The goal is to find, among 11 films with (100) faces, one with an ionisation energy of 5.287 eV to within 0.200 eV. We compute the ionisation energy candidate by candidate, using PBEsol in SIESTA.

We can write down the band gap for each candidate, since earlier calculations already give it:

| candidate | crystal structure | film | band gap (eV) |
|---|---|---|---|
| Si3GeSn2(100) | Imm2 | 6.2 Å, H-capped | 1.1 |
| Al2GaAsP2(100) | Imm2 | 11.7 Å | 1.0 |
| BaZrS3(100) | Pnma | 14.2 Å | 1.1 |
| AlGa2P3(100) | I-4m2 | 7.7 Å | 1.2 |
| Cs2SnBrCl5(100) | I4mm | 7.4 Å | 2.6 |
| SiGeO4(100) | P-42_1m | 6.5 Å | 2.9 |
| TiO2(100) | C2/m | 17.5 Å | 2.7 |
| TiSiO4(100) | Cmmm | 6.3 Å | 3.2 |
| Ba2ZrS4(100) | I4/mmm | 12.3 Å | 0.7 |
| MgZnF4(100) | P-42_1m | 9.5 Å | 4.8 |
| Al3GaO6(100) | – | 12 Å, Ga at the surface | 3.7 |

Because earlier results for films with (100) faces show a larger band gap mostly paired with a higher ionisation energy, the band gap guides which candidate to try.

Starting with TiSiO4(100), we get an ionisation energy of 7.855 eV. The value is too high. A crystal with a smaller band gap is taken next, Al2GaAsP2(100) (1.0 eV), and gives 5.361 eV. So this is the crystal we were looking for.